**A target mean nearest-neighbour distance among crystals with the rock-salt structure**

Which of 13 crystals with the rock-salt structure reaches a mean nearest-neighbour distance of 2.4984 Å, within 0.0300 Å? We answer this with PBE+D2 in Quantum ESPRESSO, calculating one candidate at a time. The following table gives the known mean atomic mass for all candidates.

| candidate | mean atomic mass (u) |
|---|---|
| MnS | 43.50 |
| MgTe | 75.95 |
| MgSe | 51.64 |
| CuI | 95.22 |
| CdS | 72.23 |
| NiS | 45.38 |
| TiN | 30.94 |
| AlN | 20.49 |
| NaCl | 29.22 |
| FeS | 43.95 |
| MoN | 54.98 |
| MgO | 20.15 |
| ZrN | 52.62 |

For crystals with the rock-salt structure, earlier results link a higher mean atomic mass to a larger mean nearest-neighbour distance in most cases, and the choice of the next candidate follows this trend.

For MgSe, the first candidate, the calculation yields 2.7339 Å. Too high, so we choose TiN, whose mean atomic mass is lower at 30.94 u. Its result is 2.1201 Å. The last two results, joined by a straight line, point to a mean atomic mass of about 43.70 u. Of the candidates left, MnS lies closest with 43.50 u. It gives 2.4990 Å. That matches the target of 2.4984 Å within the tolerance, and the search ends after three runs.